The search described here concerns the biaxial strain in the (100) plane at which the band gap of ZrHf3O8 (P-4m2) attains 4.18 eV, allowing a deviation of 0.01 eV. It relies on calculations with WC, run in SIESTA. Prior to these calculations, the structures were relaxed with PBEsol. Results can be obtained at 0, +1, +2 and +3 %, and at no other settings.

The starting point is 0 %, which gives 4.25 eV.

The search began at the edge of the range of settings, where the computed value proved too high. All remaining candidates lie on a single side, and among them +2 % is examined next, with a result of 4.19 eV.

The result is therefore close enough to the target of 4.18 eV, and the search ends after two runs.